## Crystals with the rock-salt structure: screening for a target band gap

We search 12 crystals with the rock-salt structure for one with a band gap of 5.693 eV, within 0.300 eV, and calculate the band gap with HSEsol in VASP for one candidate at a time. Before these calculations, PBEsol relaxes all crystal structures. For every candidate, the mean atomic mass is known in advance. The table lists it.

| candidate | mean atomic mass (u) |
|---|---|
| LiCl | 21.2 |
| CdTe | 120.0 |
| NaI | 74.9 |
| SrSe | 83.3 |
| RbF | 52.2 |
| KBr | 59.5 |
| RbI | 106.2 |
| LaBi | 173.9 |
| ZnSe | 72.2 |
| RbBr | 82.7 |
| MgO | 20.2 |
| ZnO | 40.7 |

Earlier results for crystals with the rock-salt structure show that those with a higher mean atomic mass mostly have a smaller band gap, and this guides the choice.

The search begins with CdTe. Its band gap is 0.000 eV.

We are below the target and move to a lower mean atomic mass: LiCl, at 21.2 u, yields 7.781 eV.

A linear estimate from the last two results suggests a mean atomic mass of roughly 47.7 u. The closest remaining candidate is RbF, with 52.2 u, whose calculation yielded 7.595 eV.

The last value lies above the target, so the next candidate needs a higher mean atomic mass. We choose RbBr (82.7 u), which gives 5.421 eV.

This is the crystal in question, and the search ends after four runs.